Finding which of the 9 crystals of space group Pc that contain sulfur has a formation energy of -1.18 eV/atom, within 0.03 eV/atom, meant calculating the candidates one after the other, which I did with PBEsol in CP2K 2026.2.

From earlier calculations, the volume per atom of each candidate is already known, as the table below shows.

```
candidate     volume per atom (Å³)
ZrSnS4                        20.9
HfVS4                         18.2
Bi4SeS                        29.4
HfSnS4                        20.6
Li2MnSnS4                     21.9
Li2ZnSnS4                     21.4
TiSnS4                        19.5
Cd2Pb2TeSe2S                  26.9
Sb4SeS                        26.8
```

In earlier results for crystals of space group Pc that contain sulfur, the ones with a larger volume per atom mostly have a higher formation energy too, so I picked candidates with that in mind.

1. My first choice was Li2ZnSnS4, and its formation energy turned out to be -0.90 eV/atom.
2. Since the result was above the target, I moved to TiSnS4, with a smaller volume per atom of 19.5 Å³, and got -0.72 eV/atom.
3. The result for TiSnS4 moved away from the target, against the rule of thumb, so the volume per atom is clearly not all that counts. I carried on with the search from there. Being too high, the result pointed to a crystal with a smaller volume per atom. That was HfVS4, at 18.2 Å³, with a result of -1.17 eV/atom.

That matches -1.18 eV/atom, so this crystal is the one the search was after.